Our goal is a crystal with an effective electron mass of 0.254 mₑ, allowing 0.008 mₑ either way. There are 11 crystals that contain zinc to choose from, and each calculation, done with LDA in Quantum ESPRESSO, covers one of them.

From earlier calculations we already know the band gap of every candidate:

```
candidate  structure  band gap (eV)
ScZnAlO4         R3m          3.336
MgZn4CdS6        R3m          1.575
Na2Zn3Te4      P-43m          0.957
CdZnS2         P-4m2          1.327
MgZn2S3         P3m1          2.288
Zn5TeS4        I-4m2          1.023
MgZnSeS         P3m1          1.891
CaZnHgTe3       P3m1          0.365
ZnCdSe2        P-4m2          0.666
CaZnSeS         P3m1          1.751
MgZnSe2          R3m          1.574
```

Earlier results for crystals that contain zinc show that those with a larger band gap mostly have a larger effective electron mass. We use this to guide the choice. Starting with ScZnAlO4, we get 0.420 mₑ. Since the result exceeds the target, the next candidate has a smaller band gap. This is MgZnSeS (1.891 eV), which gives 0.170 mₑ. From the last two results, a straight line points to a band gap of about 2.377 eV. Among those left, MgZn2S3 is closest with 2.288 eV. The calculation gives 0.186 mₑ. At this point the exercise has a clear outcome. Following the rule, the wanted crystal should have a band gap from 2.288 eV to 3.336 eV, but no untried candidate lies in that interval. Of the crystals we did compute, MgZn2S3 came nearest, with 0.186 mₑ. In all, the search took three runs.